Search for a target substitution energy among sulfur-doped crystals that contain bromine

Which of 12 sulfur-doped crystals that contain bromine has a substitution energy of 0.908 eV, within 0.100 eV? To answer this, the substitution energy is calculated for one candidate at a time with PET-OMat-S in UPET 0.3.1.

Earlier calculations give the change in volume per atom of each candidate, as listed below.

| candidate | crystal structure | defect | change in volume (%) |
|---|---|---|---|
| RbSn2AsBr2 | P-6m2 | S-doped, cell of 24 atoms | −0.459 |
| LiCrPBr | P3m1 | S-doped, cell of 36 atoms | −2.297 |
| SrHBr | P4/nmm | S-doped, cell of 48 atoms | −0.723 |
| Na4PBr | R-3m | S-doped, cell of 24 atoms | −5.099 |
| La3GaBr3 | Pm-3m | S-doped, cell of 28 atoms | −0.637 |
| AuBr | Fddd | S-doped, +2% biaxial strain in the (110) plane, cell of 32 atoms | −1.597 |
| NaBr | rock salt | S-doped, cell of 32 atoms | 1.110 |
| Li2BrCl | Imma | S-doped, cell of 32 atoms | 1.108 |
| Zn2PBr | R3m | S-doped, +1% biaxial strain in the (0001) plane, cell of 28 atoms | −1.999 |
| Cs2IBr | I4/mmm | S-doped, −0.8% biaxial strain in the (001) plane, cell of 32 atoms | −0.076 |
| CsBr | I4/mmm | S-doped, −1.5% biaxial strain in the (001) plane, cell of 32 atoms | −0.064 |
| Na3BrO | Pm-3m | S-doped, cell of 40 atoms | −1.073 |

For sulfur-doped crystals that contain bromine, earlier results indicate that the substitution energy is mostly higher where the change in volume per atom is larger. This trend guides the choice. The first candidate is S-doped NaBr, with a calculated substitution energy of 2.607 eV. Too high a result leads to S-doped Na3BrO, a candidate with a smaller change in volume per atom (−1.073 %). The calculation gives 1.445 eV. Joining the last two results by a straight line gives a change in volume per atom of roughly −2.082 % for the target. With a change in volume per atom of −1.999 %, S-doped Zn2PBr is the closest of those left, and its result is −0.633 eV. A straight line through the last two results places the target at a change in volume per atom of about −1.312 %. Of the remaining candidates, S-doped AuBr comes closest (−1.597 %), and it gives 0.964 eV. The result matches the target of 0.908 eV within the tolerance, so this is the crystal that was looked for.